## SnO2 (rutile): search over thickness of a film with (110) faces for a target mean nearest-neighbour distance

Using PET-OMAD-S+D3(BJ) in UPET 0.3.1, I vary the thickness of a film with (110) faces until the mean nearest-neighbour distance of SnO2 (rutile) is 2.025 Å to within 0.001 Å. I can only run the calculations at 6.7, 10.1, 13.5 and 16.8 Å.

Starting at 6.7 Å, I get 2.009 Å. My starting point was already at the end of the range, and the result there was too low. That leaves only one direction to go, so the next run was 10.1 Å, which gave 2.021 Å. Right direction, not far enough. Next is 13.5 Å, further on, which gives 2.025 Å. This is within tolerance, so the search ends after three runs.

For the record, these are all the runs in the order they were made.

```
thickness (Å)  mean nearest-neighbour distance (Å)
6.7                                          2.009
10.1                                         2.021
13.5                                         2.025
```